There are 11 crystals that contain germanium to choose from. We want one with a density of 14.564 g/cm³, give or take 0.200 g/cm³. Each candidate is calculated in turn with PET-OMat-S in UPET 0.3.1. One property is known from the start: the mean atomic mass. The table lists it for every candidate.

| candidate | structure | mean atomic mass (u) |
|---|---|---|
| Si2Ge3Sn | P3m1 | 65.5 |
| GeO2 | rutile | 34.9 |
| Pd2SiGe | Pmc2_1 | 78.4 |
| SiGePbC | P3m1 | 80.0 |
| Mg2Hg2GePb3As8 | C2 | 109.0 |
| Zr3Ta3NiGe2 | P-62m | 113.4 |
| Ni2Ir4Ge3 | Amm2 | 122.7 |
| Hf3GeO8 | Amm2 | 61.3 |
| ZrTiGe2 | Pmn2_1 | 71.1 |
| TiNiSiGe | Pmn2_1 | 51.8 |
| Mg2CuGe | F-43m | 46.2 |

A rule of thumb guides the next pick. In earlier results for crystals that contain germanium, those with a higher mean atomic mass mostly have a higher density.

We start with SiGePbC. The result is 6.476 g/cm³. That falls short. Next is Ni2Ir4Ge3, whose mean atomic mass is higher at 122.7 u. The calculation yields 14.595 g/cm³. That matches the target of 14.564 g/cm³. The search ends here, after two runs.